Finding the biaxial strain in the (001) plane that gives ZrS2 (P2_1/c) a set strain normal to the plane

Goal: a strain normal to the plane of 2.5 % ± 0.2 % for ZrS2 (P2_1/c), by varying the biaxial strain in the (001) plane. Calculations: PBEsol, VASP 6.6.1. The search is restricted to the settings -2.4, -1.2, +1.2 and +2.4 %.

At +2.4 %: -2.3 %. Value too low. Since a crystal that is stretched in a plane usually gets thinner across it, next: -1.2 %, giving 1.3 %. Drawing a straight line through the last two results gives roughly -2.4 %. The closest setting, -2.4 %, yields 2.5 %. This is within the tolerance of the target, so the search ends.